A crystal with a chosen volume per atom among crystals of two elements

One candidate at a time, PBEsol+D3 calculations in SIESTA 5.4.2 give the volume per atom of 10 crystals of two elements, until one reaches 8.32 Å³ within 0.80 Å³.

Each candidate's mean atomic mass is already available, as listed here.

| candidate | structure | mean atomic mass (u) |
|---|---|---|
| CdP2 | Pna2_1 | 58.12 |
| InTe | I4/mmm | 121.21 |
| GaTe | P-6m2 | 98.66 |
| InAs | zinc blende | 94.87 |
| Li2Se | antifluorite | 30.95 |
| CaF2 | Pnma | 26.02 |
| SrO | rock salt | 51.81 |
| GeS2 | I-42d | 45.58 |
| BN | zinc blende | 12.41 |
| AlN | NiAs type | 20.49 |

For crystals of two elements, previous calculations show a trend: the mean atomic mass and the volume per atom mostly rise together. A higher mean atomic mass therefore suggests a larger volume per atom.

1. First comes InAs, whose volume per atom is 28.04 Å³.
2. To lower the result, we choose BN, whose mean atomic mass of 12.41 u is lower. The calculation gives 5.90 Å³.
3. The last two results, joined by a straight line, reach the target at a mean atomic mass of about 21.42 u. Next comes AlN, the closest left at 20.49 u, which gives 8.45 Å³.

The search stops here, since this crystal meets the requirement. It took three runs.